Setting the film height of WMoS4 (single layer) by biaxial strain in its plane

At what biaxial strain in its plane does the film height of WMoS4 (single layer) reach 3.071 Å, within 0.008 Å? Calculations with PBE in Quantum ESPRESSO 7.5 answer this. The choice of setting is limited to 0, +1, +2 and +4 %.

The first setting tried is +2 %. It yields 3.092 Å.

The value is too high. One run cannot tell the direction. We try +4 % next and get 3.054 Å. Between +2 % and +4 % there is no further setting to try. Their results enclose 3.071 Å but lie outside the tolerance. +4 % comes closest, with 3.054 Å. Interpolating gives roughly +3.1 %.